Using PET-OMat-S calculations in UPET 0.3.1, one crystal at a time, we look among 12 crystals of two elements for a transverse speed of sound of 4.819 km/s, within 0.080 km/s.

Each candidate is listed below together with its mean atomic mass, which is known beforehand.

```json
[
  {"candidate": "SrSi2", "structure": "CdI2 type", "mean atomic mass (u)": 47.93},
  {"candidate": "Ni2Pd", "structure": "P-3m1", "mean atomic mass (u)": 74.60},
  {"candidate": "GaSb", "structure": "zinc blende", "mean atomic mass (u)": 95.74},
  {"candidate": "YCu", "structure": "CsCl type", "mean atomic mass (u)": 76.23},
  {"candidate": "ZrAl3", "structure": "I4/mmm", "mean atomic mass (u)": 43.04},
  {"candidate": "Mg2Si", "structure": "antifluorite", "mean atomic mass (u)": 25.56},
  {"candidate": "AgMo3", "structure": "Cu3Au type", "mean atomic mass (u)": 98.93},
  {"candidate": "WGe2", "structure": "I4/mmm", "mean atomic mass (u)": 109.70},
  {"candidate": "ReW3", "structure": "P4/mmm", "mean atomic mass (u)": 184.43},
  {"candidate": "Ni4Pt3", "structure": "C2/m", "mean atomic mass (u)": 117.14},
  {"candidate": "Si7Ge3", "structure": "R3m", "mean atomic mass (u)": 41.45},
  {"candidate": "Ti3N", "structure": "P6_322", "mean atomic mass (u)": 39.40}
]
```

Earlier results for crystals of two elements show that mean atomic mass and transverse speed of sound mostly move in opposite directions, so that a higher mean atomic mass tends to go with a smaller value of transverse speed of sound. We use this to guide the choice among the candidates. For GaSb, our first candidate, the result is 2.391 km/s. That falls short, so we pick a candidate with a lower mean atomic mass, namely Ti3N (39.40 u), which yields 3.950 km/s. This is too low, so we turn to a crystal with a lower mean atomic mass: Mg2Si, whose mean atomic mass is 25.56 u. It gives 4.818 km/s. This is the crystal we were looking for, and it took three runs to find it.